At which share of Hf replaced by Ti does the entropy at 298 K of HfNiSn (half-Heusler) reach 32.17 J/(K·mol of atoms), within 0.20 J/(K·mol of atoms)? Calculations with PBEsol in VASP 6.6.1 answer this. Only the settings 0, 25, 50, 75 and 100 % are available for the runs, so the answer has to be one of these.

We start at 100 %. The result is 28.71 J/(K·mol of atoms). Next comes 50 %, which gives 31.02 J/(K·mol of atoms). It is chosen because the first run, made at the extreme setting, gave a value that was too low, so only settings on the opposite side are left to try. A linear estimate based on the last two runs gives about 25 %. Running at the nearest setting, 25 %, yields 32.05 J/(K·mol of atoms). That result is close enough to 32.17 J/(K·mol of atoms), and the search stops after three runs.